## Screening crystals of space group I-4 for a chosen elastic constant C13

An elastic constant C13 of 57 GPa, within 1 GPa, is sought among 11 crystals of space group I-4, calculating the candidates one by one with PET-OMat-S in UPET.

Earlier calculations supply the volume per atom of the candidates, which the table below collects.

```
candidate   volume per atom (Å³)
Si9Sn                     21.629
Al4SbAsP2                 23.560
HfV2SiO8                   9.975
VZnCu2S4                  18.792
Zn4HgTe5                  30.858
MgSi2GeAs4                24.238
AgGe2BiP4                 23.925
AlInCu2Te4                29.544
GeSn5N8                   14.695
Si4Ge5Sn                  23.253
MgCdSn2P4                 25.857
```

The choice is guided by earlier results for crystals of space group I-4, in which the elastic constant C13 is mostly lower where the volume per atom is larger.

The search starts with MgSi2GeAs4, which gives 40 GPa.

Since the result is too low, Si9Sn is taken next, with its smaller volume per atom of 21.629 Å³. It gives 53 GPa.

A straight line through the two latest results suggests a volume per atom near 20.826 Å³. The remaining crystal closest to it is VZnCu2S4 (18.792 Å³), with a result of 68 GPa.

After three runs, the search closes without a match. The guiding rule and the data gathered point to a volume per atom between 18.792 Å³ and 21.629 Å³, but none of the remaining candidates lies there. The nearest value obtained was that of Si9Sn, at 53 GPa.